For NbN (WC type), we search for the biaxial strain in the (10-10) plane that gives a volume per atom of 10.74 Å³ within 0.03 Å³, calculating each setting with PET-OMat-S in UPET 0.3.1. Keep in mind that calculations are available only at -3.6, -2.4, -1.2 and 0 %, so the answer has to be one of these settings.

The calculation at 0 % comes out at 11.11 Å³. So far the result is too high. Recall that stretching a crystal usually gives it more volume. Following that, we try −2.4 % next and obtain 10.74 Å³. That is close enough to the target of 10.74 Å³, and the search ends after two runs.